### A crystal with a set mean nearest-neighbour distance among crystals that contain aluminium

Which of 10 crystals that contain aluminium has a mean nearest-neighbour distance of 2.45 Å, within 0.02 Å? The mean nearest-neighbour distance is calculated for one candidate at a time, with r2SCAN+rVV10 in the unnamed code. The table lists the mean atomic mass of all candidates, known beforehand.

| candidate | structure | mean atomic mass (u) |
|---|---|---|
| AlGaAg2S4 | Ama2 | 55.1 |
| AlGaAsP | Pmm2 | 50.7 |
| YSc2Al3N6 | Cm | 28.7 |
| YAl3O6 | R3 | 26.6 |
| CrAl3Cd2S8 | R-3m | 43.9 |
| YAl2N3 | P-3m1 | 30.8 |
| AlInCu2O4 | P-3m1 | 41.6 |
| AlGaAg2S4 | I-4 | 55.1 |
| Ba4TaNbAl2O12 | I4/mmm | 53.5 |
| AlGa4Co5 | P4/mmm | 60.1 |

Earlier results for crystals that contain aluminium show a trend. Those with a higher mean atomic mass mostly have a larger mean nearest-neighbour distance. This guides the choice of the next candidate.

AlGaAg2S4 (Ama2) is calculated first. It gives 2.30 Å. The result is below the target. AlGa4Co5 has a higher mean atomic mass (60.1 u) and is tried next. It gives 2.45 Å. This is the crystal that was looked for. The search ends here.